The runs below seek the biaxial strain in the (001) plane at which HfTiSi2 (P2_1/m) has a density of 7.484 g/cm³, within 0.020 g/cm³. All of them were carried out with PBEsol in VASP. Calculations in this data set can be run only at -1.2, 0, +1.2 and +2.4 %, and no intermediate settings are available.

At +1.2 %, the starting point, the calculation yields 7.383 g/cm³. The result up to here was too low. Given that stretching a crystal usually lowers its density, the appropriate next setting was −1.2 %, and it gave 7.587 g/cm³.

Drawing a straight line through the two most recent results puts the target at about 0.0 %. The closest setting that can be used is 0 %, which gives 7.486 g/cm³. This is within the tolerance of the target, so the search ended here after three runs.